### Which pressure yields the wanted lattice parameter c in Al5BN6 (P3m1)

Which pressure gives Al5BN6 (P3m1) a lattice parameter c of 14.563 Å? A deviation of up to 0.010 Å is accepted. The lattice parameter c is calculated with r2SCAN in VASP. The available settings are 0, 2.5, 5, 7.5 and 10 GPa. No others can be computed.

At 10 GPa, the result is 14.425 Å.

The value so far is too low. Since pressure usually shortens the lattice parameters, the next setting is 5 GPa. It gives 14.516 Å.

By a linear estimate, the target lies at about 2.4 GPa. The closest available setting is 2.5 GPa, and it gives 14.565 Å.

Close enough to the target of 14.563 Å. The search ends after three runs.